For GaInAsP (P-4m2), we look for the biaxial strain in the (110) plane at which the minimum direct gap equals 0.26 eV to within 0.01 eV. Each run uses PBE in VASP 6.6.1. Runs are possible only at -3.6, -2.4, -1.2 and 0 %, so the answer is limited to these settings.

We start at 0 % and obtain 0.19 eV.

Run one was made at the edge of the available settings. Its value was too low, which leaves settings on one side only. Setting -2.4 % comes next and gives 0.26 eV.

The result is close enough to 0.26 eV, and no further runs are needed.